Candidates come from a set of 10 films that contain aluminium, and PBEsol calculations in VASP give the ionisation energy of each in turn until one reaches 5.993 eV, within 0.070 eV.

Earlier calculations give the band gap of each candidate, as listed below.

```
candidate	crystal structure	film	band gap (eV)
Al3Ga2Sb5(100)	C2	14.5 Å	0.37
AlGaAsP(010)	Pmc2_1	6.8 Å	1.13
AlGa2InSb4(11-20)	P3m1	11.0 Å	0.84
AlGaSbAs(11-20)	P3m1	4.2 Å	1.58
Al5InP6(010)	Cm	17.6 Å	1.05
LiAlH4(110)	P-43m	8.5 Å	3.48
Al2B2PN3(010)	Cm	5.4 Å	1.84
Al2Ga5In3N10(11-20)	–	8 Å, Al at the surface	1.00
Al2Ga2SiO8(001)	C2/m	22.4 Å	1.76
Al2CdSnSb4(010)	Cm	9.0 Å	0.31
```

The choice follows a trend in earlier results for films that contain aluminium: where the band gap is larger, the ionisation energy is mostly higher as well.

The first candidate is AlGa2InSb4(11-20), with an ionisation energy of 4.771 eV. This is too low, so the next candidate has a larger band gap: Al2B2PN3(010), at 1.84 eV. It gives 4.926 eV. Too low, so we turn to LiAlH4(110), whose band gap of 3.48 eV is larger. It gives 6.554 eV. The search closes without a result after three runs. To reach 5.993 eV, the crystal needs band gap between 1.84 eV and 3.48 eV, according to the results so far and the search rule. The untried candidates all fall outside that range. Of the computed crystals, LiAlH4(110) gives the closest value, 6.554 eV.